# Target minimum direct gap within a set of crystals with the rock-salt structure

This section searches 8 crystals with the rock-salt structure for one with a minimum direct gap of 4.628 eV within 0.090 eV. Each candidate's minimum direct gap is calculated in turn with SCAN, using VASP. The crystal structures were relaxed beforehand with PBEsol, a different method from the one used for the values here.

Each candidate's mean atomic mass is known beforehand and is given in the table below.

| candidate | mean atomic mass (u) |
|---|---|
| CsI | 130 |
| LiBr | 43 |
| MgO | 20 |
| KI | 83 |
| NaF | 21 |
| KF | 29 |
| NaCl | 29 |
| RbBr | 83 |

Among crystals with the rock-salt structure, a higher mean atomic mass has mostly gone with a smaller minimum direct gap in earlier results. This trend is used to choose which candidate to try. KF is taken first, and its minimum direct gap is 6.895 eV. With the value above the target, a candidate with a higher mean atomic mass is needed, and CsI (130 u) gives 4.514 eV. This is too low, so a crystal with a lower mean atomic mass comes next: KI, whose mean atomic mass is 83 u. It gives 4.635 eV. That matches the target of 4.628 eV to within tolerance, so this crystal is the one sought, found after three runs.